Which of 12 crystals of space group P4/mmm has a formation energy of -0.897 eV/atom, within 0.100 eV/atom? Candidates are calculated one at a time with r2SCAN in VASP. From earlier calculations, the mean nearest-neighbour distance of each candidate is known. The values are given in the following table.

| candidate | mean nearest-neighbour distance (Å) |
|---|---|
| Pb2TeSe | 3.178 |
| LiNb4O5F | 2.154 |
| Sr2SO | 2.846 |
| InAg | 3.061 |
| Cd7Sb | 3.126 |
| Hf2TiPb3O9 | 2.170 |
| HfPbSO2 | 2.322 |
| Ti2Al2RhRu3 | 2.586 |
| ZnGa2GeO6 | 1.967 |
| Sr2ZrSnO6 | 2.210 |
| Ge2SnS3 | 2.690 |
| TaRuPb2O6 | 2.128 |

The choice was guided by earlier results for crystals of space group P4/mmm, in which a larger mean nearest-neighbour distance mostly comes with a higher formation energy.

Starting with TaRuPb2O6, the calculated formation energy is -1.848 eV/atom. Too low a value calls for a larger mean nearest-neighbour distance. The next candidate, Ti2Al2RhRu3 with 2.586 Å, gives -0.868 eV/atom. This crystal is therefore the one that was looked for.